The aim is to find the biaxial strain in the (100) plane at which the mean nearest-neighbour distance of ZrHfTi2N4 (Pmmm) reaches 2.16 Å, within 0.01 Å. This is determined from SevenNet-l3i5 calculations in SevenNet. Results can be obtained for -2.4, -1.2, 0, +1.2 and +2.4 %, and for no setting in between or beyond.

The first run, at 0 %, gives 2.19 Å. The last result is too high. Given that stretching a crystal usually moves its atoms apart, the search moves to -1.2 %. This setting yields 2.18 Å. From a straight line through the two latest points, the target lies at about -3.6 %. At -2.4 %, the nearest setting, the result is 2.16 Å. This run is within the tolerance. No further settings are tried.